At what strain along [001] under uniaxial stress would the phonon-limited hole mobility at 300 K along the stress of AlAs (zinc blende) reach 257 cm²/(V s), within 4 cm²/(V s)? Calculations with PBEsol in Quantum ESPRESSO were used to find out. Mobilities combine HSE06 bands (VASP) with GGA electron–phonon couplings (Quantum ESPRESSO). Only a fixed set of settings was available for the simulations: -1, -0.5, 0, +0.5 and +1 %.

A first calculation at 0 % yielded 188 cm²/(V s).

The value was below the target, but one run gave no direction, so the next was made at -0.5 %, giving 199 cm²/(V s).

The change was in the right direction but too small, so -1 % was tried next and gave 258 cm²/(V s).

With that, the target of 257 cm²/(V s) was met, and the search stopped.

All of these runs are collected in the following table, in the order they were carried out.

```json
[
  {"strain (%)": 0, "phonon-limited hole mobility at 300 K along the stress (cm²/(V s))": 188},
  {"strain (%)": -0.5, "phonon-limited hole mobility at 300 K along the stress (cm²/(V s))": 199},
  {"strain (%)": -1, "phonon-limited hole mobility at 300 K along the stress (cm²/(V s))": 258}
]
```